We require a crystal, from 11 crystals that contain yttrium, whose formation energy is -0.500 eV/atom (tolerance 0.100 eV/atom). Each candidate is calculated in turn with MACE 0.3.16 at the MACE-MPA-0 level.

Previous calculations provide the mean nearest-neighbour distance for each candidate, as follows.

\begin{tabular}{lrr}
\hline
candidate & structure & mean nearest-neighbour distance (Å) \\
\hline
YScNb2O8 & I-4 & 1.97 \\
Y4S5O & P2\_12\_12 & 2.52 \\
RbYTeO & Pmm2 & 2.59 \\
Y6ZnInC2 & P4/mmm & 2.64 \\
YGa5 & P6/mmm & 2.80 \\
YGa3N4 & P-6m2 & 2.08 \\
YTaGe2O8 & I-4m2 & 1.84 \\
YSc3GaN5 & I4mm & 2.16 \\
YCoCu & Imma & 2.69 \\
YAlN2 & R-3m & 2.21 \\
LaYSiGeO7 & P1 & 1.81 \\
\hline
\end{tabular}

Among crystals that contain yttrium, a larger mean nearest-neighbour distance has generally gone with a higher formation energy in earlier results, and the search is steered accordingly.

We began with LaYSiGeO7, which gives -3.066 eV/atom. This is below the target, so a crystal with a larger mean nearest-neighbour distance was chosen next: Y6ZnInC2, whose mean nearest-neighbour distance is 2.64 Å. It gives -0.427 eV/atom. This is the crystal sought, and the search ends after two runs.